For Mg5ZnO6 (P31m), we look for the pressure at which the density equals 3.976 g/cm³ within 0.030 g/cm³. Each run uses PBEsol in VASP. The calculations cover only the settings 0, 5, 10, 15 and 20 GPa.

We begin at 0 GPa and obtain 3.302 g/cm³.

The value so far is too low. Since pressure raises the density, the next run moves to 10 GPa, which gives 3.759 g/cm³.

The last two runs, joined by a straight line, point to roughly 14.7 GPa. We choose 15 GPa, the nearest available setting, and find 3.861 g/cm³.

A linear estimate from the last two runs places the target near 20.6 GPa. We run at 20 GPa, the closest available setting, and obtain 3.956 g/cm³.

The value falls within the tolerance, which concludes the search.

The runs discussed so far are summarised in the following table, in chronological order.

| pressure (GPa) | density (g/cm³) |
|---|---|
| 0 | 3.302 |
| 10 | 3.759 |
| 15 | 3.861 |
| 20 | 3.956 |